The aim is to find the pressure at which the mean nearest-neighbour distance of Lu4Ti3O12 (R-3) equals 1.950 Å to within 0.002 Å. Calculations were performed with rev-vdW-DF2 in CP2K. Within this data set, the setting takes the values 0, 4, 8 and 16 GPa only.

The initial calculation at 0 GPa yields 1.994 Å. Because pressure usually brings the atoms closer together and the present value is too high, setting 4 GPa was taken next. It gave 1.980 Å.

The last two results, connected by a straight line, meet the target at about 12.6 GPa. At 16 GPa, the closest available setting, the result is 1.951 Å. This meets the target within the tolerance, so the search terminates.